We look for a crystal with a density of states near the Fermi level of 0.70 states/eV per atom, give or take 0.02 states/eV per atom, among 12 crystals that contain hafnium. The density of states near the Fermi level is computed for one candidate after another, with MS2 in VASP 6.6.1.

We already have the volume per atom for all candidates from earlier calculations. Here they are:

```
candidate              volume per atom (Å³)
HfTaNbN3 (P3m1)                      10.941
HfO (P-62m)                          12.168
Sr2HfRuO6 (P4/mmm)                   12.946
Hf4C3N (Pm-3m)                       12.036
Hf4BC3 (Pm-3m)                       12.595
MgHf (WC type)                       21.171
HfCoSi (half-Heusler)                15.733
HfC (rock salt)                      12.265
HfPtRuSi2 (I-4m2)                    15.177
HfWSi4 (F222)                        14.530
HfMoSi (P-62m)                       16.201
HfVCN (P4/mmm)                       10.522
```

Earlier results for crystals that contain hafnium show that those with a larger volume per atom mostly have a higher density of states near the Fermi level, which helps choose where to look next.

1. Our first calculation is for Hf4BC3 and gives 0.26 states/eV per atom.
2. Below the target. HfMoSi has a larger volume per atom, 16.201 Å³, and gives 0.98 states/eV per atom.
3. The linear estimate from the last two results is a volume per atom of about 14.799 Å³. We take HfWSi4, at 14.530 Å³ the nearest one left, and get 0.24 states/eV per atom.
4. From a straight line through the last two results, the target lies at a volume per atom of about 15.569 Å³. The best match left is HfCoSi, with 15.733 Å³, and it gives 0.71 states/eV per atom.

With that, the crystal we were after is found, after four runs.